Calculations with PET-OMAD-S in UPET are used to track down the share of N replaced by C at which the lattice parameter c of ZrHfN2 (P4/mmm) comes to 4.6431 Å, allowing a margin of 0.0060 Å. Because runs can only be performed at 0, 25, 50, 75 and 100 %, the question comes down to choosing among these settings.

The first run, at 25 %, gives 4.5602 Å. Too low, then. With just one result there is no telling which way to turn, so the search tries 0 % next and obtains 4.5239 Å. On a linear estimate, the target lies at about 82 %. The nearest setting that can be used is 75 %, and it gives 4.6148 Å. A straight line through the last two runs reaches the target at about 98 %. The nearest available setting is 100 %, which gives 4.6394 Å. This result is close enough to the target of 4.6431 Å, and the search stops.